## Looking for a target mean nearest-neighbour distance among crystals that contain indium

Which of these 9 crystals that contain indium reaches a mean nearest-neighbour distance of 2.0214 Å (within 0.0300 Å)? We check one candidate after another with PBE+D3(BJ) calculations in the unnamed code. For each candidate the mean atomic mass is already available:

| candidate | structure | mean atomic mass (u) |
|---|---|---|
| Al2GaIn3Se6 | Cm | 78 |
| ScInTe3 | P3m1 | 109 |
| ScInSe3 | P3m1 | 79 |
| TaInF5 | Immm | 56 |
| GaIn3Se3S | Pm | 85 |
| ScInS3 | P3m1 | 51 |
| NbInSe2S2 | Pm | 72 |
| In2SbBr | Cm | 108 |
| Zn3In2O6 | P3m1 | 47 |

To choose among the candidates, we lean on earlier results for crystals that contain indium. In those, a higher mean atomic mass mostly came with a larger mean nearest-neighbour distance.

1. Our first calculation is for In2SbBr. The result is 2.8471 Å.
2. That is too high, so we pick a crystal with a lower mean atomic mass next: Zn3In2O6, whose mean atomic mass is 47 u. It gives 2.0135 Å.

So this crystal matches within the tolerance, and the search stops here.